Screening crystals of space group P3m1 that contain phosphorus by band gap

The task is to pick from 10 crystals of space group P3m1 that contain phosphorus the one whose band gap is 1.3 eV, to within 0.1 eV. Each candidate in turn is calculated with r2SCAN, using VASP. Earlier calculations give the volume per atom of each candidate:

| candidate | volume per atom (Å³) |
|---|---|
| Ga4AsP3 | 20.9 |
| Al2GaP3 | 20.4 |
| In2PN | 20.4 |
| Ga2SbP | 24.4 |
| AlGa2P3 | 20.4 |
| GaIn2P3 | 23.9 |
| Ga3As2P | 21.9 |
| Ga4SbP3 | 22.3 |
| Ga4Sb3P | 26.6 |
| Ga3AsP2 | 21.1 |

In crystals of space group P3m1 that contain phosphorus, a larger volume per atom tends to come with a smaller band gap. Earlier results show this, and it steers the next pick. Starting with Ga2SbP, we obtain 0.0 eV. This lies below the target. We move to a smaller volume per atom and pick Ga3AsP2 (21.1 Å³). It gives 1.6 eV. A linear estimate from the last two points gives a volume per atom of about 21.7 Å³. Of those left, Ga3As2P comes nearest, with 21.9 Å³. It gives 1.3 eV. So this crystal is the one. The search took three runs.